Search among crystals of space group P-3m1 for a target density

The density was to come to 4.937 g/cm³, within 0.200 g/cm³, for one of 12 crystals of space group P-3m1. The candidates were calculated singly with AM05 in SIESTA 5.4.2.

Each candidate's mean atomic mass, known beforehand, is given in the table below.

| candidate | mean atomic mass (u) |
|---|---|
| Mg2ZnTe3 | 83 |
| BaSr2Hf3O9 | 66 |
| Al3Pt2 | 94 |
| LiCu3Si2 | 42 |
| KNaSeO4 | 29 |
| GeSn2Te3 | 115 |
| BaCd2Sb2 | 121 |
| Sc3Au2Pt | 121 |
| SrCd2Sb2 | 111 |
| Sc2AlN3 | 26 |
| SiGe | 50 |
| CsNaSeO4 | 43 |

Earlier results for crystals of space group P-3m1 showed that those with a higher mean atomic mass mostly had a higher density. This guided the choice of candidates.

The first candidate was Sc2AlN3, with a density of 4.291 g/cm³. Being too low, the result pointed to a higher mean atomic mass. LiCu3Si2 (42 u) was calculated next and gave 5.011 g/cm³. Its result matched 4.937 g/cm³ within the tolerance, which made it the crystal looked for.